# Searching among crystals of four elements for a chosen elastic constant C11

Among 13 crystals of four elements, is there one whose elastic constant C11 comes to 52.3 GPa, within 10.0 GPa? The elastic constant C11 of each candidate is worked out in turn, using SevenNet-l3i5 in SevenNet.

Here are the candidates alongside their volume per atom, as found in earlier calculations.

<table>
<tr><th>candidate</th><th>structure</th><th>volume per atom (Å³)</th></tr>
<tr><td>Ca2TiVO6</td><td>P4/mmm</td><td>11.581</td></tr>
<tr><td>TiAlGa2O6</td><td>R3</td><td>9.963</td></tr>
<tr><td>Na2TaSbO6</td><td>R-3</td><td>12.049</td></tr>
<tr><td>Sr2Sc2As2C</td><td>P-6m2</td><td>24.971</td></tr>
<tr><td>Li2Zn2AgAu</td><td>P-6m2</td><td>16.174</td></tr>
<tr><td>CdHg4Te4Se</td><td>I-4</td><td>35.634</td></tr>
<tr><td>CaZnSn2O6</td><td>R3</td><td>12.925</td></tr>
<tr><td>YCd4AsO4</td><td>P4/mmm</td><td>17.296</td></tr>
<tr><td>Zr2HfCrN4</td><td>R3m</td><td>11.294</td></tr>
<tr><td>Mn2AgPdAs2</td><td>P-4m2</td><td>16.644</td></tr>
<tr><td>Co2Ni2RuSi10</td><td>R3m</td><td>13.389</td></tr>
<tr><td>Na3CaYSe4</td><td>P-43m</td><td>31.465</td></tr>
<tr><td>TiZn2SiO6</td><td>P4/mmm</td><td>10.011</td></tr>
</table>

Earlier results for crystals of four elements show that those with a larger volume per atom mostly have a lower elastic constant C11, which helps to guide the choice.

Beginning with CaZnSn2O6, we obtain an elastic constant C11 of 233.1 GPa. That is too high, so the next candidate should have a larger volume per atom: Sr2Sc2As2C, with 24.971 Å³. It gives 85.6 GPa. The last result is too high. Going to a larger volume per atom means Na3CaYSe4, with 31.465 Å³, and its result is 46.2 GPa. This crystal is the one the search set out to find.